The question is which biaxial strain in the (001) plane brings the band gap of AuBr (P4_2/ncm) to 1.560 eV within 0.008 eV. I calculate this with PBE+D3(BJ) in VASP 6.6.1. My calculations cover -1.6, -0.8, 0, +0.8 and +1.6 % and nothing else.

My first run is at 0 % and yields 1.522 eV. As the value is too low and one run leaves the direction open, my second run is at -1.6 %, with 1.438 eV.

Drawing a straight line through the last two results, I expect the target at about +0.72 %. At +0.8 %, the nearest setting, I get 1.559 eV. With this, the search is done. The result is within the tolerance, and it took three runs.